The question was at which biaxial strain in the (001) plane the maximum zone-centre phonon frequency without LO shift of LaInCu2O4 (C2/m) reached 633.7 cm⁻¹, within 2.0 cm⁻¹. I answered it with calculations using SevenNet-0 in SevenNet. Only the settings -2, -1, 0, +1 and +2 % were available for runs, so I could not check anything in between.

I started at +2 %, which gave 629.3 cm⁻¹. The result from the first run, made at an end setting, was too low. Because no setting existed past that end, the search could only continue in one direction, and 0 % gave 648.1 cm⁻¹.

Since the target fell between the values at 0 % and +2 %, I tried +1 %, which lies in between. That gave 637.6 cm⁻¹. In the end there was no suitable setting. The target of 633.7 cm⁻¹ fell between the results of +1 % and +2 %, adjacent settings whose values both lay outside the tolerance. The nearer one was +1 %, with 637.6 cm⁻¹, and a linear estimate placed the target near +1.5 %.